**Finding a target bulk modulus among crystals of three elements**

Goal: pick, from 15 crystals of three elements, a crystal with a bulk modulus of 152.49 GPa within 7.00 GPa. The bulk modulus comes from PBE runs in the unnamed plane-wave code, one candidate at a time.

For each candidate, the volume per atom is known from earlier calculations and appears in the following table.

```
candidate                  volume per atom (Å³)
Sc4AlN5 (I4/mmm)                         10.982
ScGa3C3 (P6_3/mmc)                       12.327
CdCo6Ge6 (P6/mmm)                        13.442
Al3BiO6 (R3)                             10.305
HfPtSi (half-Heusler)                    18.980
KSbS2 (R-3m)                             26.646
Al3FeCo4 (Im-3m)                         11.568
Ta3Mo2C5 (Immm)                          10.904
TiInO3 (cubic perovskite)                12.015
Na3Li5Se4 (P-43m)                        21.566
Ga2AsP (Cm)                              22.222
MgGeO3 (R-3)                             10.092
ScGa5N6 (P3m1)                           12.232
MgGeO3 (C2/m)                            11.306
SiPb3Se (P3m1)                           31.526
```

Among crystals of three elements, those with a larger volume per atom mostly have a lower bulk modulus, according to earlier results. We use this to choose the next candidate.

Starting with Al3BiO6, we obtain 172.09 GPa. Too high. The next choice is TiInO3, with a larger volume per atom of 12.015 Å³, and it returns 173.26 GPa. The value for TiInO3 goes the wrong way despite its volume per atom. The rule of thumb has limits, and the search carries on. To bring the value down, we pick a crystal with a larger volume per atom, CdCo6Ge6 at 13.442 Å³. It gives 156.29 GPa. That value meets the target, which identifies this crystal and ends the search.